Search among crystals that contain aluminium for a target effective hole mass

The question was which of 10 crystals that contain aluminium has an effective hole mass of 0.55 mₑ, within 0.06 mₑ. We calculated the effective hole mass for one candidate at a time with PBEsol in SIESTA. We did not relax the structures again. They had been relaxed earlier with LDA.

Values of minimum direct gap for all candidates were available from earlier calculations:

| candidate | minimum direct gap (eV) |
|---|---|
| Al3BP4 (R3m) | 1.22 |
| TaAlSi2O8 (I-4m2) | 4.33 |
| LaYAl2O6 (P-3m1) | 3.80 |
| Sc3AlInN5 (R3m) | 1.57 |
| Al5BPN5 (P3m1) | 1.65 |
| Ga3AlN4 (P3m1) | 2.57 |
| Al2GaInO6 (P-3m1) | 2.95 |
| Al3BAs4 (R3m) | 0.56 |
| AlGa4As5 (Cm) | 0.98 |
| AlGa4InN6 (Cm) | 1.77 |

We used a trend from earlier results for crystals that contain aluminium: those with a larger minimum direct gap mostly have a larger effective hole mass.

We started with Al3BP4, which gave 0.34 mₑ. This was too low, so a crystal with a larger minimum direct gap came next: Al5BPN5, whose minimum direct gap is 1.65 eV. It gave 0.39 mₑ. Joining the last two results by a straight line gave a minimum direct gap of about 3.03 eV. We took Al2GaInO6, the nearest remaining candidate at 2.95 eV, and got 1.37 mₑ. A straight line through the last two results put the target at a minimum direct gap of about 1.86 eV. The nearest remaining candidate was AlGa4InN6 (1.77 eV), which gave 0.48 mₑ. Too low. The next candidate, Ga3AlN4, had a larger minimum direct gap of 2.57 eV and came out at 0.54 mₑ. So this was the crystal in question, found after five runs.